The aim is the shear strain between [110] and [001] at which Si (diamond) has a mean nearest-neighbour distance of 2.351 Å (tolerance 0.001 Å). Runs were done with SCC-DFTB in DFTB+. There are no runs outside 0, +1.12, +2.25 and +3.38 %, so intermediate settings cannot be checked.

A first run at 0 % yields 2.364 Å. Too high at the extreme setting means the remaining settings are all on one side. The next run uses +2.25 % and returns 2.354 Å. A straight-line estimate through the last two runs gives about +2.9 %. Running the nearest setting, +3.38 %, yields 2.349 Å. Between +2.25 % and +3.38 % there is no other available setting, and the target, 2.351 Å, lies between their results without either one being within the tolerance. +3.38 % comes closest with 2.349 Å. Interpolating linearly gives roughly +2.9 % for the target.